I looked for a crystal with a mean nearest-neighbour distance of 2.56 Å, within 0.03 Å, among 11 crystals of space group P3m1, working through them one at a time with GFN1-xTB in tblite. The mean atomic mass was known beforehand for all candidates, and I have listed it in the table below.

```
candidate,mean atomic mass (u)
AlGa3In4P8,59
GaB5P3N3,22
Si4GeSnC4,35
Ge15Sn,76
AlInAsP3,52
SiGe6Sn5,88
SiGe7C8,40
NbSi4Ge2C3,39
TaMo3Se2S6,68
SiC5,15
TiV2MoN4,38
```

The choice was guided by earlier results for crystals of space group P3m1, where those with a higher mean atomic mass mostly also have a larger mean nearest-neighbour distance. For SiC5, the first one I calculated, the result was 1.60 Å. That is too low, so next I took a crystal with a higher mean atomic mass: Ge15Sn, whose mean atomic mass is 76 u. It gave 2.51 Å. Being too low, the result pointed to a crystal with a higher mean atomic mass. That was SiGe6Sn5, at 88 u, with a result of 2.54 Å. That makes this crystal the one being looked for, and the search stops here.